This memo tracks a search on AlGaPN (R3m). The pressure is varied until the lattice parameter c is 17.114 Å within 0.020 Å. All runs use r2SCAN in VASP. Runs are possible at 0, 2.5, 5 and 10 GPa only.

We begin at 0 GPa and get 17.446 Å. It is known that pressure usually shortens the lattice parameters. The value is too high, so 5 GPa is the next setting. It gives 17.259 Å.

A linear estimate puts the target near 8.9 GPa. The run at 10 GPa, the nearest available, gives 17.111 Å. This falls within the tolerance, and the search is done.